Matching a wanted Debye temperature within a set of crystals that contain scandium

Target: a Debye temperature of 876.8 K, with a tolerance of 20.0 K. Candidates: 12 crystals that contain scandium. Each is calculated in turn with PBEsol in the unnamed plane-wave code. We start from the mean nearest-neighbour distance of each candidate, known from earlier calculations:

| candidate | mean nearest-neighbour distance (Å) |
|---|---|
| ScAlO3 (cubic perovskite) | 1.95 |
| Sc2Zn4FeGe2 (I4/mmm) | 2.57 |
| Sc2GaIn2N5 (R3m) | 2.23 |
| ScInN2 (P4/nmm) | 2.23 |
| Sc4Al3Ru (Im-3m) | 2.86 |
| GdY3Sc4O12 (Pm) | 2.11 |
| YSc4N5 (R-3m) | 2.26 |
| Sc2PdPtSb2 (P-4m2) | 2.72 |
| ScAl3O6 (R3) | 1.89 |
| Y2ScAlO6 (R3) | 2.02 |
| Sc3GaN4 (Pmmm) | 2.19 |
| ScAlBi2O6 (P-6m2) | 2.04 |

Earlier results for crystals that contain scandium point to a trend. A larger mean nearest-neighbour distance mostly comes with a lower Debye temperature, so we pick candidates accordingly.

1. For Sc3GaN4, the first crystal calculated, the Debye temperature is 793.5 K.
2. That's too low, so next is a crystal with a smaller mean nearest-neighbour distance: ScAlBi2O6, at 2.04 Å. It gives 366.9 K.
3. The result for ScAlBi2O6 moved away from the target, against the rule of thumb, so the mean nearest-neighbour distance is not all that counts. The search goes on. Because the result is too low, ScAl3O6 is calculated next. Its mean nearest-neighbour distance of 1.89 Å is smaller, and it yields 864.7 K.

The result is close enough to 876.8 K, so we have found the crystal we were after.